### Search over biaxial strain in the (001) plane for a set in-plane stress in Zr2HfCo6Si6 (C2/m)

Calculations with CHGNet 0.3.0, run in the chgnet package, are used to find the biaxial strain in the (001) plane at which Zr2HfCo6Si6 (C2/m) has an in-plane stress of 1.1 GPa to within 0.3 GPa. The available settings are limited to -1.6, -0.8, +0.8 and +1.6 %.

A first run at −1.6 % yields −3.2 GPa. Current value: too low. As more stretching needs more tensile stress, the search turns to −0.8 %, which returns −1.5 GPa.

A linear estimate from the last two runs puts the target near +0.42 %. The closest setting available, +0.8 %, gives 1.3 GPa. The result is close enough to the target, and no further runs are needed.